The question addressed here is which of 10 crystals of space group P-62m has an effective electron mass of 0.349 mₑ, within 0.003 mₑ. The effective electron mass is calculated for one candidate at a time with r2SCAN in GPAW. Earlier calculations provide the minimum direct gap of each candidate, as listed in the following table.

```
candidate  minimum direct gap (eV)
K5NaTe3                        1.6
K5NaS3                         1.9
K5AgSe3                        1.5
NaCaP                          1.7
Rb5NaSe3                       1.5
Cs5NaSe3                       1.6
K5CuSe3                        0.9
K5LiSe3                        1.9
Rb5AgTe3                       1.5
KS                             2.1
```

For crystals of space group P-62m, the minimum direct gap and the effective electron mass have been found to rise together in most cases, which informs the selection of the next candidate. Starting with Rb5AgTe3, the calculated effective electron mass amounts to 0.286 mₑ. This result is too low, so a crystal with a larger minimum direct gap is taken next: K5NaS3, whose minimum direct gap is 1.9 eV. It gives 0.349 mₑ. Accordingly, this is the crystal sought, and no further candidates need to be examined.